TaNbO5 (Pmn2_1): biaxial strain in the (001) plane required for a target band gap

Runs with PBE in VASP are used to locate the biaxial strain in the (001) plane at which the band gap of TaNbO5 (Pmn2_1) equals 2.35 eV, within 0.01 eV. The calculations can be done at 0, +0.8, +1.6 and +2.4 % and at no other settings.

At 0 % the first run gives 2.20 eV. The starting setting was the end of the available range, and its value was too low. The search can move in one direction only. Next: +1.6 %, giving 2.30 eV. A straight line through the last two runs reaches the target at about +2.40 %. Nearest available setting +2.4 %: 2.35 eV. The target was 2.35 eV, and this result is within tolerance. Done.